Which strain along [111] under uniaxial stress gives ZnCr2Se4 (spinel) a volume per atom of 21.14 Å³ within 0.01 Å³? Calculations with SevenNet-0 in SevenNet answer this. Only -2.4, -1.6, -0.8 and 0 % can be used as settings for the runs.

At 0 %, the first calculation yields 21.32 Å³. The current value is too high. It is known that stretching a crystal usually gives it more volume. Accordingly, −0.8 % comes next and yields 21.26 Å³. A linear estimate from the last two points gives about −2.40 %. The closest setting available, −2.4 %, gives 21.14 Å³. This meets the target within the tolerance, which ends the search.